Runs with r2SCAN+rVV10 in the unnamed code are used to find a crystal with a formation energy of -2.84 eV/atom, within 0.10 eV/atom. There are 9 crystals of space group I4_1md to choose from, and they are calculated one at a time. The table shows the volume per atom for each candidate. These values were obtained in earlier calculations.

```
candidate  volume per atom (Å³)
NiAsO4                      9.2
LaInPb                     31.3
TaCrO4                     10.8
LaInSb                     30.7
IrRuO4                     10.4
SiGeO4                      8.5
LaInBi                     32.3
HfSiO4                     10.1
TiTaO4                     11.2
```

For crystals of space group I4_1md, earlier results link volume per atom and formation energy. A higher value of one mostly comes with a higher value of the other. The choice of candidates follows this. The search starts with LaInBi. The result is -0.61 eV/atom. Too high a value calls for a smaller volume per atom. The next candidate is TaCrO4, at 10.8 Å³. The result is -2.88 eV/atom. This value is close enough to the target. No further crystal is checked.